Among 10 films that contain scandium I want to find one with an ionisation energy of 4.83 eV, within 0.10 eV. The ionisation energy is computed with HSEsol in the unnamed code for one candidate after another. These values rest on structures that had already been relaxed, using PBEsol rather than the present method. I start from the band gap of the candidates, which is known from earlier calculations:

```
candidate           crystal structure    film  band gap (eV)
YSc2N3(001)                      Immm   9.8 Å           0.99
CuScO2(11-20)                P6_3/mmc   4.8 Å           3.23
ScZnAlO4(11-20)                   R3m   8.0 Å           4.72
Sc3AlN4(010)                     C2/m   6.2 Å           2.08
BaScIO2(100)                     Cmcm  12.1 Å           2.87
YScN2(010)                       C2/m   8.3 Å           1.16
YSc2InN4(100)                   I-4m2  11.6 Å           1.93
Sc4InN5(100)                     C2/m  13.8 Å           0.46
NaLi2Sc3N3Cl3(010)                 Cm   5.0 Å           3.08
YSc2In2N5(100)                   C2/m  18.7 Å           0.25
```

Within films that contain scandium, earlier results point to a trend: the band gap and the ionisation energy mostly increase together. I choose the next candidate with this in mind. The first candidate is Sc4InN5(100). It gives 3.68 eV. Too low, then. I move to YSc2InN4(100), whose band gap is larger at 1.93 eV, and get 4.26 eV. From a linear estimate based on the last two results, the target should lie near a band gap of 3.37 eV. The closest remaining candidate is CuScO2(11-20) (3.23 eV). It gives 4.81 eV. This is near enough to 4.83 eV, and I take this crystal as the one sought.